# Search over biaxial strain in the (111) plane for a target minimum direct gap of GaP (zinc blende)

Runs with PBE in FLEUR MaX-R8.1 were carried out on GaP (zinc blende) to find the biaxial strain in the (111) plane that gives a minimum direct gap of 1.29 eV, within 0.02 eV. Runs are possible at -0.8, 0, +0.8 and +1.6 % and at no other settings.

A first run was made at +0.8 %, giving 1.44 eV. This value is too high, and from a single run the direction of the correction cannot be told, so a second run was made at 0 %. It gave 1.59 eV. The linear estimate based on the last two runs is about +1.60 %. Since +1.6 % is the nearest available setting, it was chosen, giving 1.28 eV. As the target is reached within the tolerance, the search is stopped. Three runs were made in all.